We look for the thickness of a film with (11-20) faces at which ZnSiN2 (P3m1) has an ionisation energy of 5.28 eV, within 0.02 eV. All runs use r2SCAN in VASP 6.6.1. At present, runs can be done only at 4.6, 6.1, 7.6 and 9.1 Å.

Starting at 6.1 Å gives 5.48 eV. This is too high, and one run does not show which way to go, so a second run follows at 4.6 Å. It gives 5.68 eV.

The last step went the wrong way, so the next run is at 9.1 Å, on the other side. It gives 5.19 eV. Since the target falls between 6.1 Å and 9.1 Å, we try 7.6 Å and get 5.27 eV. This is within tolerance of the target, so the search ends.